Searching crystals that contain cadmium for a given elastic constant C33

We are looking among 10 crystals that contain cadmium for one with an elastic constant C33 of 60 GPa, give or take 2 GPa. Each candidate is calculated separately with PET-OMAD-S in UPET. We already have the mean nearest-neighbour distance for all candidates from earlier calculations. Here they are.

| candidate | structure | mean nearest-neighbour distance (Å) |
|---|---|---|
| CdSnAs2 | I-42d | 2.6277 |
| BeCd2Te2Se | P3m1 | 2.5718 |
| AlGaCdTe4 | I-4 | 2.6598 |
| KCdSb | P4/nmm | 3.1401 |
| Ti2CdN2 | P4mm | 2.0393 |
| Zn2CdS3 | I-4m2 | 2.3600 |
| MgCdTe2 | R3m | 2.7970 |
| Cd8Te3Se4S | P3m1 | 2.6568 |
| CdPdF6 | R-3 | 1.9595 |
| Zn3CdS4 | P3m1 | 2.3392 |

For crystals that contain cadmium, earlier results point to a pattern: when the mean nearest-neighbour distance is larger, the elastic constant C33 is mostly lower. We choose candidates with that in mind.

1. We start with Zn2CdS3: 95 GPa.
2. Above the target, so a larger mean nearest-neighbour distance is next: MgCdTe2 with 2.7970 Å. Result: 59 GPa.

MgCdTe2 gives 59 GPa, close enough to 60 GPa, and we stop after two runs.